A search among crystals of space group Imm2 for a specified band gap

Which of 9 crystals of space group Imm2 has a band gap of 0.66 eV, within 0.07 eV? The band gap is calculated for one candidate at a time with HSE06 in VASP. The crystal structures had been relaxed beforehand with r2SCAN.

The table below gives the known mean atomic mass for every candidate.

| candidate | mean atomic mass (u) |
|---|---|
| AlGa2In2P5 | 55.09 |
| Ga5As3N2 | 60.14 |
| In5AsP3N | 75.60 |
| ZnCd2SeS2 | 72.22 |
| Ga3In2Sb5 | 104.76 |
| SiGe | 50.36 |
| Sc2Al2InN5 | 32.87 |
| Ga5AsP4 | 54.74 |
| Ga2Se3 | 75.27 |

In earlier results for crystals of space group Imm2, the mean atomic mass and the band gap mostly move in opposite directions, so that a higher mean atomic mass tends to accompany a smaller band gap. This informs the choice of candidate.

The first result, for Ga5AsP4, is 2.16 eV. The value lies above the target. Moving to a higher mean atomic mass, the next choice is Ga3In2Sb5 (mean atomic mass: 104.76 u), with the result 0.49 eV. Being too low, the last result points to a lower mean atomic mass. In5AsP3N, with 75.60 u, is calculated next and gives 0.52 eV. The value lies below the target. Moving to a lower mean atomic mass, the next choice is Ga2Se3 (mean atomic mass: 75.27 u), with the result 1.60 eV. For the target of 0.66 eV, the mean atomic mass should lie between 75.27 u and 75.60 u, according to the results obtained and the rule applied throughout the search. No untried candidate falls within that window, and the search therefore ends here without a result. The closest value, 0.52 eV, was found for In5AsP3N.